Here's the question. At what biaxial strain in the (001) plane does the Fermi velocity of PdTe (rock salt) reach 9.312 ×10⁵ m/s, within 0.009 ×10⁵ m/s? We answer it with PBEsol calculations in Elk 10.4.9. The structures weren't relaxed with the same method. That was done beforehand with r2SCAN. The choices are 0, +0.5, +1 and +1.5 %. Those are the only settings we can run.

At +0.5 %, the result is 9.253 ×10⁵ m/s. That's our starting point. The value is too low. To see which way it moves, we need a second run. At +1.5 % it's 9.123 ×10⁵ m/s. Put a straight line through those two points. The target sits at roughly +0.05 %. We run 0 %, the nearest setting, and get 9.310 ×10⁵ m/s. This one is within the tolerance. So we are finished. It took three runs.